For YSc2InN4 (Pmm2), I searched for the biaxial strain in the (001) plane that gives an in-plane stress of -3.449 GPa within 0.800 GPa, using PET-OMAD-S in UPET. The setting can only take the values -2, -1, +1 and +2 %.

A first run at +2 % yields 7.255 GPa. The last value is too high, and more stretching needs more tensile stress. The next setting is therefore +1 %, with a result of 3.729 GPa.

Fitting a line through the last two results puts the target near -1.0 %. I ran the nearest setting, -1 %: -3.968 GPa. This meets the target within the tolerance. Total: three runs.